Which of the crystals that contain zirconium has the wanted Debye temperature

The aim was to find, among 14 crystals that contain zirconium, one whose Debye temperature is 639 K to within 20 K, calculating candidates one after another with PBEsol in Quantum ESPRESSO 7.5.

Earlier calculations give the volume per atom of each candidate, listed below.

| candidate | volume per atom (Å³) |
|---|---|
| ZrCu2WO6 (R-3) | 11.1 |
| ZrTaC2 (P4/mmm) | 11.7 |
| Zr3TiH8 (I4/mmm) | 8.5 |
| ZrNbCN (P4/mmm) | 11.5 |
| ZrSiO4 (F-43m) | 23.4 |
| ZrCdO3 (R-3) | 13.2 |
| Zr3HfCN3 (Pm-3m) | 11.9 |
| Zr2HfN3 (P-3m1) | 11.7 |
| Zr2TiB6 (R-3m) | 9.6 |
| ZrAl (P4/mmm) | 18.7 |
| Li2ZrN2 (P-3m1) | 10.0 |
| Ba2ZrSnO6 (P4/mmm) | 14.4 |
| MgZrAlIr (F-43m) | 16.3 |
| ZrHfTiGeO8 (I-4) | 10.4 |

Among crystals that contain zirconium, a larger volume per atom has mostly gone with a lower Debye temperature in earlier results, and this guides which candidate to try. The first candidate is Ba2ZrSnO6, whose Debye temperature comes out as 517 K. As this falls short of the target, we moved to Zr3HfCN3, a crystal with a smaller volume per atom (11.9 Å³), which gives 639 K. This lies within the tolerance around the target of 639 K, so this crystal is the one sought, found after two runs.